Determination of the biaxial strain in the (110) plane at which SiO2 (I-42d) attains a specified density

For SiO2 (I-42d), the biaxial strain in the (110) plane is to be found at which the density equals 1.992 g/cm³ within 0.008 g/cm³. Runs are made with MACE-MPA-0 in MACE 0.3.16. Only the settings 0, +1.5, +3 and +4.5 % can be used for runs.

The initial run is carried out at 0 % and gives 2.105 g/cm³.

The current value being too high, the next setting is taken on the side indicated by the fact that stretching a crystal usually lowers its density. At +1.5 %, 2.049 g/cm³ is found.

A linear estimate from the last two results places the target near +3.0 %. The closest setting available is +3 %, which yields 1.996 g/cm³.

The tolerance is met, and no further runs are needed. In all, three runs were made.